**Screening crystals of space group P-4m2 for a target maximum zone-centre phonon frequency without LO shift**

The aim is to identify, among 12 crystals of space group P-4m2, a crystal whose maximum zone-centre phonon frequency without LO shift is 467.2 cm⁻¹ within 10.0 cm⁻¹. Candidates are calculated sequentially with PET-OMAD-S, using UPET 0.3.1. The table below lists the bulk modulus of each candidate, taken from earlier calculations.

| candidate | bulk modulus (GPa) |
|---|---|
| NbAl2W5 | 229 |
| CsKMgSe2 | 27 |
| ZnCdSe2 | 56 |
| Ga3InAs4 | 60 |
| GaAl3N4 | 191 |
| CsKMgS2 | 31 |
| CsKMgTe2 | 21 |
| SiGe3 | 70 |
| BeHgS2 | 74 |
| NaLiHgTe2 | 29 |
| Si5Ge3 | 80 |
| Ga3InTl2P6 | 67 |

For crystals of space group P-4m2, earlier results indicate that the maximum zone-centre phonon frequency without LO shift is mostly higher where the bulk modulus is higher. This trend is used to select the next candidate.

The first candidate is CsKMgS2, with a calculated maximum zone-centre phonon frequency without LO shift of 277.2 cm⁻¹. This is below the target, so a crystal with a higher bulk modulus is taken next: Si5Ge3, with a bulk modulus of 80 GPa. It gives 471.0 cm⁻¹. The value is within the tolerance of the target, so this is the crystal that was looked for, and two runs were needed.